Search over thickness of a film with (10-10) faces for BN (wurtzite). Target ionisation energy: 6.399 eV ± 0.030 eV. Method PBEsol, program Quantum ESPRESSO 7.5. We can compute at 6.6, 8.8, 11 and 13.2 Å, and at no setting in between.

Run 1: 11 Å, result 6.475 eV.

Above target. One run does not show which way to go, so 6.6 Å is tried next: 5.808 eV.

The target lies between the results at 6.6 Å and 11 Å. Next run at 8.8 Å: 6.395 eV.

This result is close enough to 6.399 eV, and the search ends.